Films with (100) faces that contain sulfur: a search by electron affinity

Which of these 14 films with (100) faces that contain sulfur has an electron affinity of 3.5 eV, within 0.1 eV? We calculate the electron affinity for one candidate at a time, using r2SCAN in VASP 6.6.1. Keep in mind that the structures were first relaxed with PBEsol, and only then were the values calculated with another method. From earlier calculations we already know the band gap of each candidate. Here they are:

| candidate | crystal structure | film | band gap (eV) |
|---|---|---|---|
| RbAuS(100) | Cmcm | 16.5 Å | 2.27 |
| Cd5TeSe2S2(100) | Imm2 | 4.3 Å | 2.41 |
| Y3P3S2O10(100) | – | 10 Å, S at the surface | 3.28 |
| Mg3TeSeS(100) | Imm2 | 6.4 Å | 2.68 |
| Hf3S2O4(100) | – | 8 Å, S at the surface | 1.93 |
| Hf5S2O8(100) | – | 12 Å, S at the surface | 1.87 |
| Ag2S(100) | Cmcm | 4.6 Å | 2.36 |
| HfSnS4(100) | P2_1 | 18.6 Å | 0.83 |
| CoSbS(100) | Pmn2_1 | 3.6 Å | 0.32 |
| VBS4(100) | I-4 | 5.0 Å | 0.78 |
| Sc2GeS4(100) | I-4m2 | 7.8 Å | 0.81 |
| SnPb2S3(100) | Immm | 8.3 Å | 1.25 |
| CuAgS(100) | Cmcm | 7.8 Å | 1.73 |
| Cd5SeS4(100) | Imm2 | 8.3 Å | 2.06 |

We can use a trend seen in earlier results for films with (100) faces that contain sulfur. Those with a larger band gap mostly have a smaller electron affinity, which tells us where to look.

1. We begin with Hf5S2O8(100), and the result is 4.9 eV.
2. To bring the value down, we go to a crystal with a larger band gap: Mg3TeSeS(100), at 2.68 eV. This gives 3.0 eV.
3. If we draw a straight line through the last two results, the target falls at a band gap of about 2.47 eV. The closest remaining candidate is Cd5TeSe2S2(100) (2.41 eV), which gives 3.6 eV.

We have found our crystal, so the search is finished.